For PbTiO3 (P4mm), runs with PBEsol in VASP search for the strain along [110] under uniaxial stress that brings the transverse strain to -0.97 %, within 0.10 %. At settings other than -1.6, -0.8, +0.8 and +1.6 %, no runs can be done.

The search begins at +0.8 %, with a result of -0.54 %. It is known that a crystal that is stretched in one direction usually shrinks across it. With the current value too high, that points to +1.6 %, and the run there gives -0.98 %.

This falls within the tolerance, so the search for -0.97 % ends with two runs. For exactly -0.97 %, interpolation gives about +1.582 %.